At which biaxial strain in the (0001) plane does the maximum zone-centre phonon frequency without LO shift of Li3LaBi2 (P-3m1) come to 383.54 cm⁻¹, within 2.00 cm⁻¹? Calculations with PBEsol in VASP 6.6.1 answer this. At present, the runs are limited to -2, -1, 0, +1 and +2 %.

Starting at 0 % gives a value of 358.44 cm⁻¹. This is too low, and one run does not show which way to go, so a second run follows at −1 %. It gives 370.66 cm⁻¹. Drawing a straight line through the last two results puts the target near −2.1 %. The closest setting on offer, −2 %, gives 382.68 cm⁻¹. Since this lies within the tolerance of the target, no further runs are needed.